Sought among 10 crystals of space group C2: a band gap of 1.703 eV, within 0.200 eV. Candidates are calculated one at a time with PBE+D3(BJ) in VASP. Structures were relaxed beforehand with PBEsol. Candidates and their known mean atomic mass:

| candidate | mean atomic mass (u) |
|---|---|
| Al4N3F3 | 21 |
| CdHg2Te3 | 149 |
| AlIn3Hg2Te8 | 128 |
| Si3Ge3N8 | 30 |
| GeSnSe2S2 | 69 |
| Sn9Pb | 128 |
| SiO2 | 20 |
| SiGeO4 | 27 |
| Si3GeO8 | 24 |
| Al3InHg2Te8 | 116 |

For crystals of space group C2, earlier results link a higher mean atomic mass mostly to a smaller band gap. The choice of candidates follows this.

1. The first candidate, Si3Ge3N8, gives 2.852 eV.
2. Above the target, so a higher mean atomic mass is tried next. Al3InHg2Te8, at 116 u, gives 0.906 eV.
3. Linear estimate: mean atomic mass of about 81 u. Closest remaining candidate GeSnSe2S2 (69 u) gives 1.624 eV.

Close enough to 1.703 eV, so this is the crystal sought.